### Finding the share of Mg replaced by Sb that gives Mg2PN3 (Cmc2_1) the distance to the site's neighbours we want

At which share of Mg replaced by Sb does Mg2PN3 (Cmc2_1) reach a distance to the site's neighbours of 2.088 Å, within 0.020 Å? I worked this out with PBEsol calculations in the unnamed code. Runs are possible at 0, 6.25, 12.5 and 25 % and at no setting in between.

The run at 25 % came first, with 2.498 Å. After the first result came back too high at an end of the range, the search could only go one way. 6.25 % was next in line and returned 2.408 Å. Since the last step moved toward the target without reaching it, I continued to 0 % and got 2.102 Å. This lands close enough to the target of 2.088 Å, and the search ended after three runs.

Below is a table of all the runs described above, in the order I made them.

| share replaced (%) | mean distance to neighbours (Å) |
|---|---|
| 25 | 2.498 |
| 6.25 | 2.408 |
| 0 | 2.102 |